Calculations with VASP 6.6.1 at the PBE level were carried out candidate by candidate to find which of 11 crystals of space group P3_121 has a density of 15.88 g/cm³ within 0.80 g/cm³.

For every candidate, the mean atomic mass was available beforehand and is given below.

| candidate | mean atomic mass (u) |
|---|---|
| Os | 190.23 |
| Cd | 112.41 |
| IrSi2Ge2 | 78.73 |
| Ta | 180.95 |
| RbH2 | 29.16 |
| PtSiGe3 | 88.21 |
| Sb | 121.76 |
| Re | 186.21 |
| Li | 6.94 |
| Si2Br | 45.36 |
| LiF | 12.97 |

Among crystals of space group P3_121, a higher mean atomic mass has mostly gone with a higher density in earlier results, and the choice of candidates is guided by this.

1. For the first candidate, PtSiGe3, the calculation gives 7.80 g/cm³.
2. As the result is too low, Ta was taken next because of its higher mean atomic mass, 180.95 u, and it gives 16.43 g/cm³.

This matches the target of 15.88 g/cm³ within the tolerance, so this crystal is the one in question.